## Looking among tungsten vacancies for a set defect formation energy

One at a time, 14 tungsten vacancies are calculated with rev-vdW-DF2 in VASP 6.6.1 until one has a defect formation energy of 4.44 eV, within 0.10 eV.

From earlier calculations, the candidates have the following values of outward shift of the neighbours.

```
candidate	crystal structure	defect	mean outward shift of neighbours (Å)
WMoTe4	P-6m2	W vacancy, cell of 23 atoms	-0.079
WMoTe3S	P3m1	W vacancy, cell of 23 atoms	0.000
TaWTe4	P-6m2	W vacancy, cell of 23 atoms	-0.064
W3MoSe4S4	Pmm2	W vacancy (site 1 of 3), cell of 23 atoms	0.032
W3MoTe4Se4	P3m1	W vacancy (next to 6 Se), cell of 35 atoms	0.062
W2Mo2Te5Se3	P3m1	W vacancy (next to 6 Te), cell of 35 atoms	-0.093
WSe2	P6_3/mmc	W vacancy, −4.5% biaxial strain in the (0001) plane, cell of 23 atoms	-0.097
TaWSe4	P-6m2	W vacancy, cell of 23 atoms	0.016
WMoTeS3	P3m1	W vacancy, cell of 23 atoms	-0.023
NbWS4	P-6m2	W vacancy, cell of 23 atoms	0.044
ZrWSeS3	P3m1	W vacancy, cell of 23 atoms	0.103
NbWTe3S	P3m1	W vacancy, cell of 23 atoms	0.008
W2Te2SeS	P3m1	W vacancy (next to 3 S and 3 Se), cell of 23 atoms	0.038
TaWSe2S2	P3m1	W vacancy, cell of 23 atoms	0.021
```

Among tungsten vacancies, a larger outward shift of the neighbours has mostly gone with a higher defect formation energy in earlier results. The search uses this as a guide, within tungsten vacancies.

1. First candidate: the W vacancy in WMoTeS3. It gives 3.08 eV.
2. Since the value is too low, the W vacancy in W3MoSe4S4 is chosen for its larger outward shift of the neighbours of 0.032 Å. Its result is 6.29 eV.
3. A straight line through the two latest results meets the target at an outward shift of the neighbours of about 0.000 Å. The W vacancy in WMoTe3S (0.000 Å) is the nearest still untried, and it gives 3.02 eV.
4. Linear estimate from the last two results: an outward shift of the neighbours of about 0.014 Å. The closest remaining candidate is the W vacancy in TaWSe4, at 0.016 Å. It gives 4.49 eV.

This is the crystal in question, and the search ends.